The task is to find the biaxial strain in the (001) plane at which BaSrNb2O6 (Fm-3m) has a volume per atom of 13.2 Å³, within 0.1 Å³. I use PBE in GPAW for the calculations. I can only run the calculations at -2.25, -1.5, -0.75 and 0 %, so the answer must be picked from these settings.

The first calculation is at 0 %. It gives 13.7 Å³. The value so far is too high. Since stretching a crystal usually gives it more volume, I know which side to search on, and I try −1.5 % next. It gives 13.4 Å³.

The linear estimate from the last two runs is about −2.50 %. I use −2.25 %, the nearest available setting, which gives 13.2 Å³. This is within the tolerance of the target, so I stop here after three runs.